Finding the biaxial strain in the (100) plane that gives Ti2N (I4_1/amd) a set volume per atom

We calculate the volume per atom of Ti2N (I4_1/amd) with PET-OMAD-S in UPET 0.3.1 at several values of the biaxial strain in the (100) plane until it equals 11.82 Å³ within 0.03 Å³. The search is restricted to the settings -3, -2, -1 and 0 %.

A first run at 0 % yields 12.33 Å³.

Value too high. Since stretching a crystal usually gives it more volume, next: -2 %, giving 11.98 Å³.

A straight line through the last two runs reaches the target near -2.9 %. The nearest available setting, -3 %, gives 11.83 Å³.

The result is close enough to 11.82 Å³, so the search is complete after three runs.